Which of 9 sulfur-doped crystals has a change in volume per atom of 2.365 % within 0.090 %? Candidates are calculated one after the other with PBE in the unnamed code.

Values of distance to the site's neighbours for each candidate, from earlier calculations, are listed below.

| candidate | crystal structure | defect | mean distance to neighbours (Å) |
|---|---|---|---|
| MgZn2O3 | Pmm2 | S-doped, cell of 48 atoms | 2.311 |
| YSc5In2N8 | R3m | S-doped, cell of 48 atoms | 2.531 |
| Ge3N4 | Fd-3m | S-doped, cell of 28 atoms | 2.339 |
| TiZn3AgP4 | P-43m | S-doped, cell of 36 atoms | 2.546 |
| Hf3NbC4 | R-3m | S-doped, cell of 32 atoms | 2.472 |
| BN | wurtzite | S-doped, cell of 72 atoms | 1.796 |
| Nb4AsP3 | Cc | S-doped, cell of 32 atoms | 2.564 |
| MnNiP | P-62m | S-doped, cell of 27 atoms | 2.435 |
| NaSnP | Cmc2_1 | S-doped, +1% biaxial strain in the (10-10) plane, cell of 24 atoms | 2.837 |

Earlier results for sulfur-doped crystals show that those with a larger distance to the site's neighbours mostly have a smaller change in volume per atom. This guides the choice of candidates.

1. The search starts with S-doped TiZn3AgP4, which gives 0.074 %.
2. Below target. Next is S-doped MgZn2O3, with a smaller distance to the site's neighbours (2.311 Å). Result: 2.362 %.

The result matches the target, which identifies this crystal as the one sought and ends the search.